At which biaxial strain in the (100) plane does the volume per atom of TaBe12 (I4/mmm) come to 9.121 Å³, within 0.040 Å³? This is determined by calculations with PBEsol in GPAW 26.7.0. Calculations are restricted to the settings 0, +1.5, +3 and +4.5 %.

The first run, at 0 %, gives 8.625 Å³. The result so far is too low, and stretching a crystal usually gives it more volume. On that basis the search continues with +1.5 %, which returns 8.867 Å³. The last two runs, joined by a straight line, point to roughly +3.1 %. Run at +3 %: 9.105 Å³. This is within tolerance of the target, and the search ends.